Which of 13 crystals of three elements has a band gap of 0.81 eV, within 0.20 eV, was determined by calculating the band gap of the candidates one by one with PW91 in GPAW. All calculations were performed on geometries previously relaxed with PBEsol.

Values of the mean atomic mass, available for all candidates beforehand, are collected below.

| candidate | mean atomic mass (u) |
|---|---|
| ZnCu2Hg (Pmmm) | 98 |
| ZnCdSe2 (P3m1) | 84 |
| Zn2TeSe (R3m) | 84 |
| Zn4SeS3 (P-43m) | 55 |
| SiTe2O6 (P2_1/c) | 42 |
| BaTaO3 (cubic perovskite) | 73 |
| LiBiO3 (R-3c) | 53 |
| MgZr2O5 (Cmcm) | 36 |
| GaInP2 (Aem2) | 62 |
| MgZnO2 (P-6m2) | 30 |
| Al6CuRu5 (Cmmm) | 61 |
| HfSiO4 (C2/m) | 45 |
| Zr3P2S3 (P-62m) | 54 |

For crystals of three elements, earlier results indicate that the band gap is mostly smaller when the mean atomic mass is higher. This relation was applied in selecting the candidates.

1. The search was started with Zr3P2S3, giving 0.00 eV.
2. A crystal with a lower mean atomic mass was required, since the result was too low. For HfSiO4, with 45 u, the calculation yielded 4.93 eV.
3. Fitting a straight line to the last two results pointed to a mean atomic mass of about 53 u. Next was LiBiO3, with 53 u, the nearest available. Result: 0.74 eV.

This crystal is therefore the one that was sought, and the search was ended.